**The share of Ti replaced by Ge that brings TiO2 (P3_221) to the wanted formation energy**

The question is at which share of Ti replaced by Ge the formation energy of TiO2 (P3_221) reaches −2.632 eV/atom, within 0.070 eV/atom. I answer it with PBEsol calculations in VASP. The available runs cover 0, 33.3, 66.7 and 100 %, with nothing in between.

The first result, at 100 %, is −1.704 eV/atom. The first run was made at an extreme of the available settings, and the value obtained was too high. Only the settings on one side therefore remain, and 66.7 % is taken next. It gives −2.151 eV/atom. From the last two runs, a linear estimate gives about 31 %. The nearest available setting is 33.3 %, and there I get −2.593 eV/atom. That result is close enough to −2.632 eV/atom, and the search ends after three runs.